ZnCdSn2O4 (Pmm2): setting the lattice parameter a by pressure

Goal of this search: a lattice parameter a of 5.436 Å for ZnCdSn2O4 (Pmm2), with a tolerance of 0.004 Å. The setting varied is pressure. Calculations use PBE+D3(BJ) in VASP. We may pick from 0, 3, 6 and 9 GPa. No other setting can be run.

The search begins at 0 GPa, with a result of 5.541 Å. We know that pressure usually shortens the lattice parameters. The current value is too high. This points to 6 GPa as the next setting. The result is 5.446 Å. Right direction, too short a step. We go on to 9 GPa and get 5.437 Å. It meets the tolerance. In total the search took three runs.

Here are the runs, in the order in which they were carried out.

\begin{tabular}{lr}
\hline
pressure (GPa) & a (Å) \\
\hline
0 & 5.541 \\
6 & 5.446 \\
9 & 5.437 \\
\hline
\end{tabular}